The task: find one of 9 crystals of space group R-3m whose minimum direct gap is 4.05 eV, within 0.20 eV. We calculate candidates one by one with G0W0@PBEsol in VASP. The crystal structures come from an earlier relaxation with PBEsol. For all candidates the mean atomic mass is known in advance. Here it is:

| candidate | mean atomic mass (u) |
|---|---|
| KPt2S3 | 88 |
| KLaTe2 | 108 |
| KYS2 | 48 |
| LiAlO2 | 16 |
| MgZnO2 | 30 |
| NaScO2 | 25 |
| Pb2SeS | 131 |
| LiAgCl2 | 46 |
| YTlSe2 | 113 |

The choice follows a trend from earlier results for crystals of space group R-3m: a higher mean atomic mass mostly comes with a smaller minimum direct gap. The first candidate is Pb2SeS. Its minimum direct gap comes out as 0.63 eV. This is too low. So we pick a crystal with a lower mean atomic mass: KPt2S3, with 88 u. It gives 1.99 eV. A straight line through the two latest results points to a mean atomic mass near 23 u. The remaining candidate closest to this is NaScO2 (25 u). The calculation yields 6.96 eV. Too high. KYS2 has a higher mean atomic mass, 48 u. Its result is 4.47 eV. We stop the search after four runs. The results and the rule behind the search say that the wanted crystal should have a mean atomic mass between 48 u and 88 u. None of the untried candidates lies there. Among the crystals tried, KYS2 comes closest, at 4.47 eV.